Finding the biaxial strain in the (010) plane that gives Al2AsN (Cm) the wanted strain normal to the plane

At what biaxial strain in the (010) plane does the strain normal to the plane of Al2AsN (Cm) come to 0.802 %, within 0.080 %? This is settled by calculations with Quantum ESPRESSO 7.5 using PBEsol. Only the settings -1, -0.5, +0.5 and +1 % are accessible to the calculations, which restricts the comparison to these points.

The search begins at +0.5 %, where the result is -0.387 %.

The result so far was too low, and since a crystal that is stretched in a plane usually gets thinner across it, the next run used -1 %, which gave 0.767 %.

The result is therefore close enough to the target, and the search concluded after two runs.